Exercise: adjusting the biaxial strain in the (010) plane to set the strain normal to the plane of TaPt3Se6S2 (Pm)

We look for the biaxial strain in the (010) plane that brings the strain normal to the plane of TaPt3Se6S2 (Pm) to -0.43 %, with a tolerance of 0.09 %, using PBE+D3(BJ) calculations in the unnamed plane-wave code. The runs are restricted to -2, -1, +1 and +2 %, and no other settings can be used.

The first run, at -1 %, gives 0.47 %.

Our value is too high. It is known that a crystal that is stretched in a plane usually gets thinner across it, so the search continues with +1 %. This gives -0.44 %. The target of -0.43 % is met within the tolerance, and the search ends here.